## The density of Sc3AlN4 (R-3m) as a function of strain along [11-20] under uniaxial stress

We searched for the strain along [11-20] under uniaxial stress that brought the density of Sc3AlN4 (R-3m) to 4.393 g/cm³, to within 0.005 g/cm³, using PET-OMAD-S calculations in UPET 0.3.1. Only a fixed set of settings was available for the simulations: -2, -1, 0, +1 and +2 %.

At 0 %, the starting point, the result was 4.339 g/cm³.
The value so far was too low. Since stretching a crystal usually lowers its density, the next run used -1 %, which gave 4.365 g/cm³.
Fitting a straight line to the last two runs gave an estimate of about -2.1 %. The closest available setting was -2 %, and it yielded 4.391 g/cm³.
The value was within the tolerance of the target, which ended the search after three runs.